### Selecting a candidate by volume per atom from crystals that contain silicon

Question: which of 17 crystals that contain silicon has a volume per atom of 28.87 Å³, within 1.00 Å³? The volume per atom is calculated for one candidate at a time with PBE in VASP 6.6.1.

Already available for all candidates is the mean atomic mass, shown below.

| candidate | structure | mean atomic mass (u) |
|---|---|---|
| HfSiO4 | P4/mbm | 45.10 |
| SiB4N | P-6m2 | 14.22 |
| SiGe2 | I4/mcm | 57.78 |
| Si2Sb5Se | I-4m2 | 92.99 |
| RbSrSi2 | P4/mmm | 57.31 |
| Si2Sn | C2 | 58.29 |
| Nb3Si2O | P6_3/mmc | 58.48 |
| LuSiN2 | P-3m1 | 57.77 |
| SiF5 | P6/mmm | 20.51 |
| Ca4Si3N | P4mm | 32.32 |
| Nd3Si2I | P4/mmm | 102.63 |
| Si2Sn | cubic Laves | 58.29 |
| Si6As | Immm | 34.78 |
| HfSiO4 | Cmmm | 45.10 |
| SiC | Aea2 | 20.05 |
| Al3Si2N3 | Pm-3m | 22.39 |
| Ti2Si | cubic Laves | 41.27 |

Guided by earlier results for crystals that contain silicon, where a higher mean atomic mass mostly came with a larger volume per atom, the search picks candidates accordingly. Run 1: SiB4N, with 8.91 Å³. With the result too low, the search moves to Nb3Si2O, whose mean atomic mass is 58.48 u, a higher value. It yields 14.30 Å³. The value is below target. A higher mean atomic mass should help, so Nd3Si2I (mean atomic mass 102.63 u) was run next and gives 28.38 Å³. Target of 28.87 Å³ met. This crystal is the one the search was after.